Picking one of the crystals that contain sodium by its band gap

The search runs over 13 crystals that contain sodium. The target band gap is 5.361 eV, within 0.100 eV. One candidate at a time gets a PBE0 calculation in VASP. The atoms were not relaxed in these runs. That step had been done before, with r2SCAN.

We do know the mean atomic mass of every candidate. The table lists it:

| candidate | mean atomic mass (u) |
|---|---|
| NaPCO (R3m) | 20.5 |
| NaInSe2 (I-42d) | 73.9 |
| Na3V6N11 (P4bm) | 26.4 |
| NaAgCl2 (P-3m1) | 50.4 |
| NaAuH2S2 (Pm) | 47.7 |
| Na4HgSb2 (R-3m) | 76.6 |
| NaMgBi (P4/nmm) | 85.4 |
| K4Na4ICl3O2 (Amm2) | 36.7 |
| NaCl (rock salt) | 29.2 |
| NaAgCl2 (R-3m) | 50.4 |
| K4Na4I3ClO2 (Amm2) | 49.8 |
| Na3CrCl6 (P-31c) | 33.4 |
| NaLiH2S2 (Pm) | 16.0 |

Earlier results for crystals that contain sodium show a trend. Those with a higher mean atomic mass mostly have a smaller band gap. We use this to guide the choice.

First up is K4Na4I3ClO2, which gives 3.396 eV. We fell short. So we pick NaPCO, which has a lower mean atomic mass of 20.5 u. The result is 4.169 eV. Too low. We move to NaLiH2S2, whose mean atomic mass is lower at 16.0 u. That gives 5.294 eV. That is close enough to the target. This crystal is the one, and it took three runs to find.